**Locating a crystal with a specified band gap among crystals that contain bromine**

The aim is to find, among 10 crystals that contain bromine, one with a band gap of 5.28 eV within 0.10 eV. Candidates are calculated one by one using HSE06 in Quantum ESPRESSO 7.5. All structures were first relaxed with r2SCAN+D3(BJ) and then used unchanged in the calculations. For all candidates, the mean atomic mass is available in advance:

```
candidate,structure,mean atomic mass (u)
BeBr2,Ibam,56
TiBr4,C2/c,73
HfBr4,P2/c,100
ZrHfBr8,P2,91
SiBr3,C2/m,67
Be2BrCl3,Cm,34
Be2Br3Cl,Cm,49
SiBr4,P2_1/c,70
ZrBr4,P2/c,82
BeBrCl,Ima2,41
```

The choice of candidate is guided by earlier results for crystals that contain bromine: in these, the mean atomic mass and band gap mostly move in opposite directions, so a higher mean atomic mass points to a smaller band gap.

1. The calculation for TiBr4, the first candidate, yields a band gap of 2.69 eV.
2. The last result is short of the target, so the search moves to Be2BrCl3, which has a lower mean atomic mass (34 u). It returns 7.33 eV.
3. Drawing a straight line through the two most recent results points to a mean atomic mass near 51 u. We therefore try Be2Br3Cl (49 u) and obtain 6.67 eV.
4. As the value exceeds the target, a crystal with a higher mean atomic mass is chosen next. This is SiBr4, at 70 u, and the result is 5.30 eV.

As this falls within the tolerance, the search ends with this crystal after four runs.